**Adjustment of biaxial strain in the (100) plane to meet a maximum atomic spin moment specification for Fe4Co3Ni (I4/mmm)**

Question: at which biaxial strain in the (100) plane does the maximum atomic spin moment of Fe4Co3Ni (I4/mmm) reach 2.81 μB, within 0.01 μB? Calculations with PBE in the unnamed code are used to answer it. Runs are available only at -2.4, -1.2, 0, +1.2 and +2.4 %.

Run 1 was made at 0 % and gave 2.79 μB.
The result falls short of the target, and a single run cannot tell which way to move. At -1.2 %, the second run gives 2.77 μB.
The next setting comes from a straight line through the last two runs, which hits the target at roughly +1.2 %. Nearest available is +1.2 %, with 2.81 μB.
Since this is within tolerance, the search ends after three runs.

Run log, in chronological order:

```
strain (%)  max. spin moment of an atom (μB)
0                                       2.79
-1.2                                    2.77
1.2                                     2.81
```